Runs with PBE in GPAW 26.7.0 determine at which strain along [100] under uniaxial stress the minimum direct gap of BaTiO3 (Amm2) comes to 3.115 eV, within 0.010 eV. The available settings are limited to -2.4, -1.6, -0.8 and 0 %.

We start at 0 % and obtain 2.922 eV.
With the value of the first run too low at the extreme setting, the search can proceed in one direction only. It continues with -1.6 %, giving 3.110 eV.
This is within tolerance of the target, 3.115 eV, and the search ends after two runs.